The target is a band gap of 1.49 eV for AlIn2BN4 (I-4), with a tolerance of 0.01 eV. The setting varied is the biaxial strain in the (001) plane. Each run uses PBE+D4 in the unnamed plane-wave code. The set of possible settings was limited to -2, -1, 0, +1 and +2 %.

The starting point is +1 %. It gives 1.36 eV.

The value falls short of the target. A second run at +2 % is needed to find the direction. It yields 1.28 eV.

The last two runs suggest, on a straight line, a setting of about -0.6 %. The closest available choice is -1 %, which gives 1.49 eV.

The tolerance is met, and the search stops after three runs.